Adjusting strain along [0001] under uniaxial stress to reach a set density for NaTi2BiO6 (R3)

PBEsol calculations in the unnamed code are used to find at which strain along [0001] under uniaxial stress the density of NaTi2BiO6 (R3) equals 6.026 g/cm³, within 0.005 g/cm³. Calculations can be carried out only at the following settings: -0.8, 0, +0.8 and +1.6 %.

At 0 %, the first run gives 6.056 g/cm³. At this stage the value is too high. Given that stretching a crystal usually lowers its density, +1.6 % is the setting to try next, and it gives 5.990 g/cm³. Using a straight line through the last two runs, the estimate is about +0.73 %. The nearest setting, +0.8 %, yields 6.023 g/cm³. That result lies within the tolerance, so the search stops here after three runs.

The table below gives every run from this study in the order it was carried out.

| strain (%) | density (g/cm³) |
|---|---|
| 0 | 6.056 |
| 1.6 | 5.990 |
| 0.8 | 6.023 |